# The share of Sn replaced by As at which Si2Sn (C2/m) reaches a given density of states near the Fermi level

Let us ask at what share of Sn replaced by As the density of states near the Fermi level of Si2Sn (C2/m) equals 0.24 states/eV per atom, allowing a tolerance of 0.01 states/eV per atom. The answer comes from calculations with r2SCAN, made in VASP. For this question the available settings are 0, 8.33, 12.5 and 25 %, and the answer must be drawn from among them.

A first calculation at 8.33 % yields 0.14 states/eV per atom.

That lies below the target, but from one point we cannot yet tell the direction. A second run at 25 % gives 0.24 states/eV per atom.

That is within the tolerance, and the search stops here.